At which strain along [0001] under uniaxial stress does the transverse strain of TaAgO3 (R-3c) reach 0.31 %, within 0.05 %? Calculations with PBEsol in VASP answer this. Runs can only be done at -1.5, -0.75, +0.75 and +1.5 %. Nothing in between is available.

Starting at -1.5 %, the calculation returns 0.55 %. The value so far is too high. Since a crystal that is stretched in one direction usually shrinks across it, the next run moves to +0.75 %, which gives -0.27 %. From a linear estimate through the last two points, the target lies near -0.84 %. The closest available setting, -0.75 %, yields 0.28 %. The target of 0.31 % is met within the tolerance, and the search finishes after three runs.

Below, the runs discussed above are listed in the sequence in which they were performed.

```
strain (%),transverse strain (%)
-1.5,0.55
0.75,-0.27
-0.75,0.28
```